This section searches 10 crystals that contain tantalum for a Young's modulus of 362 GPa within 10 GPa, calculating one candidate at a time with PBEsol in the unnamed plane-wave code. From earlier calculations, the volume per atom of the candidates is as follows.

```
candidate,volume per atom (Å³)
LaTaSiGeO8 (I-4m2),12.136
TiTa2CrW2 (C2/m),15.940
TaNbMo2 (P4/mmm),16.298
Ti2TaBi (P4/mmm),18.354
Ta3PC2 (R32),12.837
TaNb2C3 (R32),11.333
LiTaCu2Te4 (P-42m),27.620
Ta4NbMo (C2/m),17.214
TaNb3N4 (Imm2),10.438
Zr2TaC2N (P3m1),11.854
```

Earlier results for crystals that contain tantalum show that those with a larger volume per atom mostly have a lower Young's modulus. This guides the choice of the next candidate.

Starting with LaTaSiGeO8, one obtains 197 GPa.

The result falls short of the target. The next candidate is therefore TaNb3N4, whose volume per atom is smaller at 10.438 Å³. Its result is 535 GPa.

A straight line through the last two results places the target at a volume per atom of about 11.307 Å³. Of the remaining candidates, TaNb2C3 comes nearest (11.333 Å³), and it gives 320 GPa.

The three runs made did not yield the wanted crystal. Its volume per atom is expected to lie between 10.438 Å³ and 11.333 Å³, an estimate based on the results so far and on the rule that directed the search. Every untried candidate lies outside this interval. The closest value obtained was 320 GPa, for TaNb2C3.